## Dependence of the volume per atom of NaYAsBr (R3m) on the pressure

At what pressure does the volume per atom of NaYAsBr (R3m) come to 22.1 Å³, within 0.2 Å³? To find out, calculations were run with LDA in Quantum ESPRESSO 7.5. Calculations are available only at the settings 0, 2, 4, 6 and 8 GPa.

A first calculation at 0 GPa gives a value of 25.3 Å³. The value so far is too high. Since pressure lowers the volume per atom, the next run used 4 GPa, which gave 23.0 Å³. A straight line fitted to the previous two runs crosses the target at about 5.6 GPa. The next calculation uses the closest available setting, 6 GPa, and yields 22.2 Å³. With 22.2 Å³ at 6 GPa, the target of 22.1 Å³ is reached, and the search is complete after three runs.